### Tuning the in-plane stress of TiCo2Ir (P4/mmm) through the biaxial strain in the (110) plane

For TiCo2Ir (P4/mmm), the in-plane stress is to be brought to −2.48 GPa, within 0.50 GPa, by varying the biaxial strain in the (110) plane. Calculations with r2SCAN in VASP supply the values. No setting other than -1, -0.5, +0.5 and +1 % is available for a run.

The first run, at −1 %, gives −5.52 GPa.

It is established that more stretching needs more tensile stress. With the value so far too low, the search continues at −0.5 %. The result is −2.71 GPa. With the target at −2.48 GPa, the result falls within the tolerance. The search therefore stops.